Finding the biaxial strain in the (010) plane that gives CuSbSe2 (Pnma) a chosen strain normal to the plane

I tried to determine the biaxial strain in the (010) plane at which CuSbSe2 (Pnma) reaches a strain normal to the plane of 1.4 %, allowing a deviation of 0.2 %. All runs were done with PBE in VASP 6.6.1. Only -2.4, -1.2, +1.2 and +2.4 % could be used as settings in my runs.

At -2.4 %, where I began, the value came out as 1.8 %.

The value so far was too high. Since a crystal that is stretched in a plane usually gets thinner across it, I moved to -1.2 %, which gave 0.8 %. My search ended without a suitable setting. The target of 1.4 % falls between the results of -2.4 % and -1.2 %, and since these are neighbours, there is nothing in between to try. The closest result is 1.8 %, for -2.4 %. Interpolating linearly, I would expect the target at about -1.9 %.